Which share of W replaced by Ta yields a lattice parameter b of 4.470 Å (within 0.001 Å) for TiW7 (Cmmm)? We answer with PBEsol calculations in the unnamed plane-wave code. Runs are possible at 0, 3.57, 7.14 and 14.29 %, and at no other setting.

We start at 3.57 % and obtain 4.476 Å. Since the value is too high and the direction unknown, we add a run at 7.14 %. It returns 4.480 Å.

That moves away from the target, so the next run is at 0 %, in the opposite direction, and yields 4.469 Å. We accept this result, since it falls within the tolerance around the target 4.470 Å. The search ends after three runs.